### Pressure needed for a given volume per atom in Zr3TiO8 (P-4m2)

The aim is to find the pressure at which Zr3TiO8 (P-4m2) has a volume per atom of 10.56 Å³, within 0.03 Å³. Method: PBEsol in Quantum ESPRESSO. The available settings are 0, 2.5, 5, 7.5 and 10 GPa, and no others can be run.

The search starts at 0 GPa, with a result of 10.72 Å³.

5 GPa comes next, because pressure lowers the volume per atom and the value so far is too high. It gives 10.45 Å³.

A linear estimate from the last two runs puts the target near 3.0 GPa. The closest setting, 2.5 GPa, gives 10.58 Å³.

This meets the target of 10.56 Å³ within the tolerance, and the search ends after three runs.